## Matching a desired maximum gap near the Fermi level within point defects in crystals that contain nitrogen

This study searches 8 point defects in crystals that contain nitrogen for a maximum gap near the Fermi level of 2.06 eV within 0.05 eV. Each candidate is evaluated in turn with HSE06 as implemented in VASP. The distance to the site's neighbours of each candidate, known from earlier calculations, is listed below.

```
candidate  crystal structure                      defect  mean distance to neighbours (Å)
AgCSN                   Pnnm                      25% Se                           1.8112
SiC2N4                 Pn-3m  Ga-doped, cell of 56 atoms                           1.6796
Si2SnN4                   Cc   C-doped, cell of 28 atoms                           1.8424
SiN2                    Pa-3  Se-doped, cell of 24 atoms                           1.9680
Zn2PN3                Cmc2_1                      25% Sb                           1.9577
Si3N4                  Fd-3m                    16.7% Sb                           1.9823
GaN                rock salt                    6.25% Co                           2.0489
PtN2                    Pa-3  Ir-doped, cell of 24 atoms                           2.0572
```

Earlier results for point defects in crystals that contain nitrogen indicate that those with a larger distance to the site's neighbours mostly have a smaller maximum gap near the Fermi level, and this trend guides the choice of candidates. For the first candidate, Si3N4 with 16.7% Sb, the calculated maximum gap near the Fermi level is 3.34 eV. Since the result lies above the target, the next candidate should have a larger distance to the site's neighbours. The choice is Ir-doped PtN2 (2.0572 Å), giving 1.90 eV. The last two results, joined by a straight line, point to a distance to the site's neighbours of about 2.0489 Å. Among the candidates left, GaN with 6.25% Co is nearest, with 2.0489 Å, and gives 2.09 eV. This crystal thus satisfies the target, and the search ends after three runs in total.